We look for the strain along [11-20] under uniaxial stress at which Ni2SbAs (P-6m2) has a density of 8.430 g/cm³, within 0.006 g/cm³, using PBEsol in VASP 6.6.1. We can run the calculations at -1.5, 0, +1.5 and +3 %, and at no other settings.

At 0 %, the first result is 8.468 g/cm³. The current result is too high. We know that stretching a crystal usually lowers its density, so we move to +1.5 %, and the value there is 8.429 g/cm³. This meets the target of 8.430 g/cm³ within the tolerance, so no further runs are needed. In total the search took two runs. Interpolation between the runs gives about +1.46 % for exactly 8.430 g/cm³.